The task is to find, among 10 crystals of space group P31m that contain phosphorus, one whose Young's modulus equals 85.4 GPa to within 1.0 GPa. Candidates are calculated one after another with PBE, using the unnamed plane-wave code.

The table below lists the candidates together with their mean nearest-neighbour distance, as obtained in earlier calculations.

| candidate | mean nearest-neighbour distance (Å) |
|---|---|
| Al6Sb3AsP2 | 2.486 |
| Ga5InAs3P3 | 2.437 |
| Al5GaP6 | 2.382 |
| Al5GaAs3P3 | 2.412 |
| Al2GaIn3As3P3 | 2.501 |
| B6P5N | 1.805 |
| Al6AsP5 | 2.391 |
| Al6As5P | 2.442 |
| Al6Sb3As2P | 2.502 |
| Ga6As3PN2 | 2.180 |

The choice of candidates is guided by a trend seen in earlier results for crystals of space group P31m that contain phosphorus, in which a larger mean nearest-neighbour distance is mostly accompanied by a lower Young's modulus.

The first calculation, for Al6Sb3As2P, yields 83.4 GPa. The last result lies below the target, which points to a crystal with a smaller mean nearest-neighbour distance. Al2GaIn3As3P3, at 2.501 Å, produces 84.6 GPa. This crystal fulfils the requirement, and no further candidates need to be examined.